The question to be answered is at which strain along [100] under uniaxial stress the volume per atom of PtIrO4 (Cmmm) reaches 11.080 Å³, within 0.010 Å³. It is answered by calculations with PBE in VASP. It is assumed that runs are possible at -2, -1, 0, +1 and +2 % and at no other settings.

The first run, at +2 %, gives 11.288 Å³. The next setting is fixed by the observation that stretching a crystal usually gives it more volume. As the present value is too high, the run is made at +1 %. It gives 11.217 Å³. If the last two points are joined by a straight line, the target is met at roughly -0.9 %. At -1 %, the nearest setting that can be used, the result is 11.073 Å³. This value is accepted, as it lies within the tolerance of the target.

A summary of all runs is given in the following table, arranged in the order in which they were made.

```
strain (%)  volume per atom (Å³)
2                         11.288
1                         11.217
-1                        11.073
```